# Target effective hole mass in crystals that contain lead

The aim is to find which of 14 crystals that contain lead has an effective hole mass of 0.647 mₑ, within 0.040 mₑ. The effective hole mass is calculated for one candidate at a time with LDA in GPAW. For each candidate, the band gap from earlier calculations is given below.

| candidate | band gap (eV) |
|---|---|
| Ca2ZrPbO6 (P4/mmm) | 2.374 |
| Cs4GeSnPb2I12 (Pm) | 1.835 |
| ZrSnPb2O6 (P4mm) | 2.271 |
| RbPbI2Br (Pmmm) | 1.752 |
| SiPbC2 (P3m1) | 0.297 |
| HfPdPb (half-Heusler) | 0.317 |
| La2SnPbO6 (R3) | 2.537 |
| TiPbBi2O6 (R3) | 1.867 |
| CsPb2I5 (I4/mcm) | 1.854 |
| RbNaPb2Cl6 (P4/mmm) | 1.387 |
| RbKPb2Cl6 (P4/mmm) | 1.440 |
| Cs2Pb2Br3Cl3 (Cm) | 1.433 |
| SiPbC2 (P-4m2) | 1.145 |
| HfTi2Pb3O9 (Cm) | 1.981 |

Earlier results for crystals that contain lead show that those with a larger band gap mostly have a larger effective hole mass. This guides the choice of the next candidate.

The first calculation, for HfTi2Pb3O9, yields an effective hole mass of 0.496 mₑ.

Below target. Next is ZrSnPb2O6, chosen for its larger band gap (2.271 eV), with the result 0.623 mₑ.

This crystal is the one that was looked for, and the search ends here.